Among 11 crystals that contain tantalum, a crystal with a volume per atom of 17.483 Å³, within 0.400 Å³, is sought. Each candidate is calculated in turn with mBEEF using VASP 6.6.1. For every candidate, the mean atomic mass is known in advance, as listed here.

| candidate | structure | mean atomic mass (u) |
|---|---|---|
| TaPd | P4/nmm | 144 |
| TaNb | Cmmm | 137 |
| TaSn | zinc blende | 150 |
| TaNb6 | I4/mmm | 105 |
| TiTaN | P4/nmm | 81 |
| TaFePb2O6 | P4/mmm | 75 |
| TaNbBi2O8 | P2 | 68 |
| Ta3W2 | I4/mmm | 182 |
| TaC | zinc blende | 96 |
| TaGe | zinc blende | 127 |
| TaAl2W5 | P-4m2 | 144 |

The choice of candidates follows a trend seen in earlier results for crystals that contain tantalum, where a higher mean atomic mass mostly goes with a larger volume per atom.

The first candidate is TiTaN, with a calculated volume per atom of 12.441 Å³.

The value lies below the target, so TaNb6, whose mean atomic mass is higher at 105 u, is calculated next. It gives 17.492 Å³.

The result agrees with the target of 17.483 Å³ within the tolerance. The search ends with this crystal.